The question here is at which biaxial strain in the (001) plane the density of K2PtCl6 (Fm-3m) reaches 3.68 g/cm³, within 0.01 g/cm³. We answer it with PBEsol calculations in SIESTA 5.4.2. The available settings are -2.25, -1.5, -0.75 and 0 %, and no others can be run.

We start at 0 % and get 3.59 g/cm³. The value so far is too low. Since stretching a crystal usually lowers its density, the next setting to try is -0.75 %, and it gives 3.62 g/cm³. Drawing a straight line through the last two results puts the target near -2.25 %. We run the closest setting, -2.25 %, and get 3.68 g/cm³. This falls inside the tolerance, so the search is finished.